For YTaGe2O8 (I-4m2), the strain along [001] under uniaxial stress was sought at which the minimum direct gap equalled 3.0 eV to within 0.1 eV. All runs used LDA in Quantum ESPRESSO 7.5. The structures were not relaxed in these runs. They had been relaxed earlier with PBEsol. Only the settings 0, +1.5, +3 and +4.5 % were available for runs.

A first calculation at 0 % returned 3.6 eV. Since the first run was already at the limit of the range and gave too high a value, the remaining settings all lay in one direction. +1.5 % was selected next. Result: 3.4 eV.

A straight-line estimate through the last two results gave roughly +4.5 %. Rounded to the nearest available setting, +4.5 %, this yielded 3.0 eV. This satisfied the target value, 3.0 eV, within the tolerance. The search was stopped after three runs.